Worked example: finding the strain along [001] under uniaxial stress at which MgSiSnO5 (Amm2) reaches a chosen volume per atom

In this exercise we ask at which strain along [001] under uniaxial stress the volume per atom of MgSiSnO5 (Amm2) reaches 11.43 Å³, within 0.01 Å³. We answer it with rigid-ion Morse calculations in LAMMPS. Only the settings 0, +0.8, +1.6 and +2.4 % are open to us, so we work with these.

Our first try is at 0 %, and it comes out at 11.36 Å³.

With the result too low, we use a piece of physics: stretching a crystal usually gives it more volume. That puts the next setting at +0.8 %, and the calculation gives 11.39 Å³.

The last two runs define a straight line that meets the target at around +1.87 %. At +1.6 %, the closest setting, we get 11.43 Å³.

The result falls within the tolerance, so the search is finished after three runs.

The table below lists every run described above, in the order in which it was made.

```
strain (%),volume per atom (Å³)
0,11.36
0.8,11.39
1.6,11.43
```